# The electron affinity of films with (11-20) faces: a search for a given value

Among 15 films with (11-20) faces, a crystal with an electron affinity of 3.690 eV, within 0.100 eV, was sought. Candidates were calculated one after another with PBEsol in SIESTA. The crystal structures had been relaxed with r2SCAN before these calculations were made. For each candidate, the band gap from earlier calculations is collected in the table below.

```
candidate          crystal structure             film  band gap (eV)
Cs4CdAsP(11-20)                  R3m           15.5 Å            0.5
Sn3TeSeS(11-20)                 P3m1            8.5 Å            0.8
ScInN2(11-20)                   P3m1            3.6 Å            1.7
AlInSbP(11-20)                   R3m            6.4 Å            0.4
GaInP2(11-20)                    R3m            4.0 Å            1.9
BaHfAs2(11-20)                  R-3m            8.0 Å            0.3
MgZn4SeS4(11-20)                 R3m            3.9 Å            3.2
MgPbSeS(11-20)                 P-6m2            7.9 Å            1.6
SiC(11-20)                  wurtzite  4.6 Å, H-capped            3.6
Si3C(11-20)                     P3m1            6.7 Å            0.2
MgZnO2(11-20)                    R3m            4.9 Å            2.2
ZnS(11-20)                  wurtzite            3.8 Å            3.7
BaRu2O6(11-20)                 P-31m            5.3 Å            0.4
Al2In2P3N(11-20)                P3m1            9.6 Å            0.8
Al3GaBiAs3(11-20)                R3m            8.3 Å            0.8
```

Among films with (11-20) faces, earlier results had shown that a larger band gap was mostly accompanied by a smaller electron affinity. I used this to choose the next candidate. For the first candidate, BaRu2O6(11-20), the calculation gave an electron affinity of 4.484 eV. To bring the value down, the search moved to a larger band gap: MgPbSeS(11-20), with 1.6 eV, gave 3.576 eV. This was too low, so a crystal with a smaller band gap was tried next: Sn3TeSeS(11-20), with a band gap of 0.8 eV. It gave 3.674 eV. With this result the crystal being looked for had been found, after three runs.